For TiO2 (rutile), the question is which biaxial strain in the (001) plane brings the volume per atom to 10.967 Å³, within 0.020 Å³. This is answered by calculations with PBE in Quantum ESPRESSO 7.5. Runs are limited to 0, +0.75, +1.5 and +2.25 %, and no intermediate settings are available.

The initial calculation at +2.25 % yields 11.012 Å³. Physically, stretching a crystal usually gives it more volume. As the value so far is too high, the next run was made with +1.5 %, which yields 10.894 Å³. The target of 10.967 Å³ falls between the results obtained for +1.5 % and +2.25 %, two adjacent settings, and both miss it by more than the tolerance. The search therefore ends with +2.25 % as the closest setting, at 11.012 Å³. A straight line through the two results reaches the target near +1.96 %.